We want to find the biaxial strain in the (001) plane at which Fe2CoNi2Pt3 (Pmm2) has a volume per atom of 13.257 Å³, to within 0.010 Å³. The calculations use MACE-MPA-0 in MACE. Keep in mind that the runs are limited to 0, +0.5, +1 and +1.5 %.

We start at +1.5 % and get 13.392 Å³. So far the result is too high. We know that stretching a crystal usually gives it more volume. That points us to +0.5 %, and this run gives 13.280 Å³. Closer, but short of the target, so the next run is at 0 %, a bit further. Result: 13.227 Å³. No setting works here. The settings 0 % and +0.5 % are neighbours, and the target 13.257 Å³ falls between their results without either being close enough. The best we can do is +0.5 %, at 13.280 Å³. Interpolating linearly, the target would be hit at about +0.28 %.